Goal: a density of 7.9 g/cm³ (within 0.2 g/cm³) for Ge3N4 (Fd-3m), to be reached by adjusting the share of Ge replaced by Hf. All runs used PBE in GPAW. Settings available for the runs: 0, 33.3, 66.7, 83.3 and 100 %. Nothing in between could be run.

The series began at 0 %, with a result of 6.3 g/cm³.

The result of the first run, made at an end of the range of settings, was too low. That left only the settings on one side. 33.3 % was tried next and gave 7.9 g/cm³. This result was close enough to the target of 7.9 g/cm³, within the tolerance, and the search was finished.